**Finding the pressure that gives ZrHf2Se6 (P-31m) a chosen volume per atom**

The goal here is to find the pressure at which ZrHf2Se6 (P-31m) has a volume per atom of 21.6 Å³, within 0.1 Å³. We answer this with PBE+D3(BJ), using VASP. The runs can only be made at the following settings: 0, 1.5, 3 and 6 GPa.

The first run, at 0 GPa, gives 24.3 Å³. We know that pressure lowers the volume per atom. With the current value too high, this points to 3 GPa as the next setting, which gives 22.6 Å³.

From the last two runs, a linear estimate gives about 4.8 GPa. The run at 6 GPa, the nearest setting available, yields 21.5 Å³. Since this is close enough to 21.6 Å³, the search is complete.